The aim was to find the thickness of a film with (10-10) faces for which MgTe (wurtzite) has an electron affinity of 3.956 eV, to a tolerance of 0.020 eV. Calculations were carried out with LDA in CP2K 2026.2. All calculations were carried out on structures relaxed beforehand with PBE. Runs are available at 4, 8, 12 and 16 Å and at no other settings.

The search started at 4 Å, where the value obtained was 3.362 eV. An extreme setting was used for the first run, and its value fell short of the target. The remaining candidates therefore all lay to one side of it. Moving to 12 Å gave 3.917 eV.

As the shift was in the right sense but too small, the search continued to 16 Å, where the value was 3.968 eV. The result is within the tolerance, and no further runs were needed. In total the search took three runs.